My question here is simple: what pressure brings the lattice parameter c of La2AlRuO6 (P4/mmm) to 7.6901 Å, give or take 0.0040 Å? To find out, I ran PET-MAD-S 1.6 calculations in UPET. I could only run the calculations at 0, 1.5, 3 and 6 GPa, so the answer has to come from those settings.

I began with 0 GPa, which gives 7.7115 Å.

So far the value was too high. It is well established that pressure usually shortens the lattice parameters, so the next setting to try was 1.5 GPa, and it gave 7.6915 Å. That result lies within the tolerance, so two runs were all it took.